Choosing the share of Pb replaced by Si that gives PbO2 (rutile) a wanted density

The question here is at which share of Pb replaced by Si the density of PbO2 (rutile) reaches 7.7 g/cm³, within 0.3 g/cm³, and we answer it with PBEsol calculations in Quantum ESPRESSO. Keep in mind, though, that runs are possible at 0, 25, 50, 75 and 100 % and nowhere in between.

First we try 100 %. That gives 4.2 g/cm³. An extreme setting was tried first, and its value is too low. The search therefore moves to the remaining side, starting with 75 %, which yields 6.2 g/cm³. Following a straight line through the last two results lands us near 56 %. Running at the closest setting, 50 %, we get 7.6 g/cm³. This lands close enough to 7.7 g/cm³, so we are done after three runs.

If you want the whole sequence at a glance, every run so far is in the table below, in the order it was made.

```
share replaced (%),density (g/cm³)
100,4.2
75,6.2
50,7.6
```